Searching among crystals of space group Fm-3m for a target lattice thermal conductivity at 300 K

This search goes through 10 crystals of space group Fm-3m looking for a lattice thermal conductivity at 300 K of 4.6 W/(m K) (tolerance 0.1 W/(m K)). Each candidate is calculated on its own, using PBEsol in VASP.

Earlier calculations give the Debye temperature for all candidates, collected in this table.

| candidate | elastic Debye temperature (K) |
|---|---|
| Li3Bi | 264.1 |
| Ba2ZnMoO6 | 432.8 |
| Cs2PtBr6 | 115.6 |
| Sr6ZrO8 | 446.5 |
| Ba2ZnTeO6 | 412.0 |
| Ba2TaAlO6 | 535.2 |
| Sr6HfO8 | 424.6 |
| Ba2ZnWO6 | 399.6 |
| Sr6SnO8 | 423.8 |
| Sr6TiO8 | 467.4 |

Among crystals of space group Fm-3m, a higher Debye temperature mostly goes with a higher lattice thermal conductivity at 300 K in earlier results. We use that to guide the choice.

Run 1 is Ba2ZnWO6, and the lattice thermal conductivity at 300 K comes out as 4.0 W/(m K). Too low, so we chose Ba2ZnMoO6, with a higher Debye temperature of 432.8 K. It gives 3.8 W/(m K). Not what the rule of thumb predicted: Ba2ZnMoO6 is further off. Debye temperature isn't everything here. On to the next. Since the result is too low, Sr6ZrO8 comes next. Its Debye temperature of 446.5 K is higher. The calculation gives 4.6 W/(m K). That matches 4.6 W/(m K) within the tolerance, so this is our crystal.